This search runs through 11 crystals of 5 elements one at a time, calculating the formation energy with SevenNet-0 in SevenNet, until one gives −2.61 eV/atom within 0.08 eV/atom.

Known values of the mean nearest-neighbour distance, from previous calculations, for all candidates:

| candidate | mean nearest-neighbour distance (Å) |
|---|---|
| BaZrNbSnO6 (P4mm) | 2.179 |
| HfTiTaNbN4 (P2/m) | 2.185 |
| Li2CuTeS3I (Cm) | 2.419 |
| LiTaNbAgO6 (R3) | 1.997 |
| Zr2Sn2Te3SeS4 (Pm) | 2.677 |
| NaTa2Ag3Sb2O12 (R3) | 2.091 |
| HfTiSiGeO8 (I-4m2) | 1.763 |
| TaNb2SbC2S2 (Pmn2_1) | 2.320 |
| AlGaTeSeS (Cc) | 2.392 |
| RbSrCO3F (P-6m2) | 1.865 |
| HfTiTaNbN4 (P2) | 2.160 |

For crystals of 5 elements, earlier results link a larger mean nearest-neighbour distance to a higher formation energy in most cases. Candidates are chosen with this in mind. Run 1: NaTa2Ag3Sb2O12, with a formation energy of −1.65 eV/atom. Since the value is above the target, the search moves to a smaller mean nearest-neighbour distance. HfTiSiGeO8, at 1.763 Å, yields −2.68 eV/atom. This matches −2.61 eV/atom within the tolerance. The search ends here.